Matching a target maximum zone-centre phonon frequency without LO shift within a set of crystals of the Cu3Au type

Which of 10 crystals of the Cu3Au type has a maximum zone-centre phonon frequency without LO shift of 237.3 cm⁻¹, within 5.0 cm⁻¹? We calculate the maximum zone-centre phonon frequency without LO shift with HSE06 in the unnamed code, one candidate after another.

For all candidates, the mean atomic mass is known in advance, as the following table shows.

| candidate | mean atomic mass (u) |
|---|---|
| TiNi3 | 56.0 |
| PtRu3 | 124.6 |
| FeNi3 | 58.0 |
| Fe3Pt | 90.7 |
| Ti3Sn | 65.6 |
| CoNi3 | 58.8 |
| Al3Pt | 69.0 |
| NbRh3 | 100.4 |
| TiAl3 | 32.2 |
| CoCu3 | 62.4 |

For crystals of the Cu3Au type, earlier results link a higher mean atomic mass to a mostly lower maximum zone-centre phonon frequency without LO shift, and the search relies on this link.

The first candidate is TiNi3, and its maximum zone-centre phonon frequency without LO shift comes out as 274.9 cm⁻¹.

To bring the result down, we take a crystal with a higher mean atomic mass, namely Al3Pt at 69.0 u. Its result is 347.5 cm⁻¹.

For Al3Pt, the result departs from the target despite the rule of thumb. The mean atomic mass alone does not determine the outcome. Since the result is too high, the next candidate has a higher mean atomic mass. We choose PtRu3 (124.6 u) and obtain 193.0 cm⁻¹.

A straight line through the last two results puts the target at a mean atomic mass of about 108.7 u. Of the remaining candidates, NbRh3 comes closest, with 100.4 u, and gives 234.4 cm⁻¹.

With this value within the tolerance, the search has found its crystal after four runs.